Among 11 crystals that contain tellurium, the task is to find one with an effective electron mass of 0.15 mₑ, within 0.02 mₑ. The effective electron mass is calculated with PBEsol in the unnamed plane-wave code, one candidate at a time. For each candidate, the band gap has been calculated before. These values are collected in the table below.

```
candidate	structure	band gap (eV)
MgZnAlCuTe4	I-4	1.33
Zn4Cd8Te4Se5S3	P1	0.62
Al3GaTe2S4	Cm	1.89
LiPTeO6	Imma	1.85
CaTeO4	Cmcm	2.22
Mg3CdTe4	Pm	1.79
LiAgB2Te4	I-4	1.36
BaNa2SiTe4	I-42m	0.96
Ga2Cu2TeS3	C2	0.56
Ge2TeS	Cm	0.43
La4TeSO4	Cmmm	2.33
```

Among crystals that contain tellurium, a larger band gap has mostly gone together with a larger effective electron mass in earlier results, and the search uses this to choose the next candidate.

The first candidate is La4TeSO4, and its effective electron mass comes out at 0.66 mₑ. That is too high. A candidate with a smaller band gap is needed, so BaNa2SiTe4 (0.96 eV) comes next and gives 0.37 mₑ. Since the value is too high, the next choice is Ge2TeS, with a smaller band gap of 0.43 eV. The result is 0.16 mₑ. This is the crystal the search was looking for.